One at a time, 16 crystals that contain nickel are calculated with MACE-MPA-0 in MACE until one has a minimum optical phonon frequency of 40.7 cm⁻¹, within 3.0 cm⁻¹. Known values of volume per atom from earlier calculations:

```
candidate           volume per atom (Å³)
AlCdNi6C2 (P4/mmm)                 11.06
CrFeCoNi (Pmm2)                    11.15
Co6NiPd (Pmm2)                     11.54
GaNiPdAs (Pmn2_1)                  15.29
MnFe2Ni6Pd3 (Pmm2)                 12.57
NiPb3P4 (I-42m)                    26.09
Ni8PtRu3 (C2/m)                    12.23
Al3CoNiCu (P3m1)                   12.15
Fe3CoNi8 (P2/m)                    11.18
Ni3RuSi4 (Pm)                      12.62
NiCuAgSn (P2_1/m)                  15.51
FeCoNi6 (P4/mmm)                   11.07
CoNi3Si2 (P2_1/m)                  10.81
CoNiPbS4 (Cm)                      19.73
HfGaNi2As (I4mm)                   14.71
FeNiSi4 (R-3m)                     13.32
```

Among crystals that contain nickel, a larger volume per atom mostly goes with lower values of minimum optical phonon frequency, according to earlier results. The search uses this.

For MnFe2Ni6Pd3, the first candidate, the minimum optical phonon frequency is 91.3 cm⁻¹. This is above the target. A candidate with a larger volume per atom should help, and CoNiPbS4 has one, at 19.73 Å³. Its result is 50.2 cm⁻¹. This is more than the target, which points toward a larger volume per atom. NiPb3P4, with 26.09 Å³, gives 41.5 cm⁻¹. This is the crystal that was looked for, and the search ends.